With LDA in VASP 6.6.1, the volume per atom of 13 crystals of 5 elements is calculated in turn to find one within 0.8 Å³ of 29.6 Å³.

The mean atomic mass of each candidate is already known:

| candidate | mean atomic mass (u) |
|---|---|
| Sr2LiLaTi4O12 (I4/mmm) | 35.23 |
| Cr2Au6BrClO8 (P4mm) | 84.95 |
| Mg2Sc2AlGaO8 (Pm) | 25.94 |
| ZrHf2TeSeS4 (Cm) | 87.00 |
| AgAuHgSiTe4 (I-4) | 130.49 |
| AgAuHgSiSe4 (I-4) | 106.17 |
| Cd2Hg2Te2SeS (Pmm2) | 124.03 |
| Zn5CdTe2Se3S (Cm) | 80.29 |
| CrGa4Fe2WGe4 (I-42m) | 76.41 |
| HfTiSiGeO8 (I-4m2) | 37.92 |
| Al2Ga2In4Sb3As5 (Pm) | 87.04 |
| BaSrZrPbO6 (Pmmm) | 61.94 |
| LaNbSiGeO8 (I-4m2) | 38.38 |

In earlier results for crystals of 5 elements, mean atomic mass and volume per atom mostly rise together, a higher mean atomic mass coming with a larger volume per atom. The next candidate is chosen accordingly.

The search starts with Mg2Sc2AlGaO8: 10.7 Å³. The value is too low, so AgAuHgSiSe4 is tried next for its higher mean atomic mass of 106.17 u. It gives 24.4 Å³. Too low. Moving to a higher mean atomic mass, the next candidate is AgAuHgSiTe4 (130.49 u), which yields 29.7 Å³. That meets the target of 29.6 Å³, and the search stops after three runs.